# Mean nearest-neighbour distance of Na2NiH4Se2O10 (P-1) as a function of biaxial strain in the (100) plane

Using PBE in SIESTA 5.4.2, runs at several settings of the biaxial strain in the (100) plane are made until the mean nearest-neighbour distance of Na2NiH4Se2O10 (P-1) lies within 0.001 Å of 1.571 Å. The available settings are limited to -2, -1, 0, +1 and +2 %.

The first run, at 0 %, gives 1.576 Å.

The value so far is too high. Since stretching a crystal usually moves its atoms apart, the next setting is −2 %, which gives 1.570 Å.

The target value 1.571 Å is reached within the tolerance, which ends the search.